## Biaxial strain in the (110) plane as a handle on the maximum zone-centre phonon frequency without LO shift of SnO2 (rutile)

Here's the question: at which biaxial strain in the (110) plane does the maximum zone-centre phonon frequency without LO shift of SnO2 (rutile) reach 749 cm⁻¹, to within 4 cm⁻¹? We answer it with r2SCAN calculations in the unnamed code. Here the choice is fixed in advance: a run is possible at -2, -1, 0, +1 and +2 % and at no other setting.

Starting with 0 %, the result is 764 cm⁻¹.

Since the value is above the target and one run doesn't show the direction, we add a second run at -2 %, which gives 811 cm⁻¹.

A linear estimate from the last two runs points to about +0.6 %. Taking the nearest available setting, +1 %, we get 747 cm⁻¹.

That is within the tolerance, so we stop.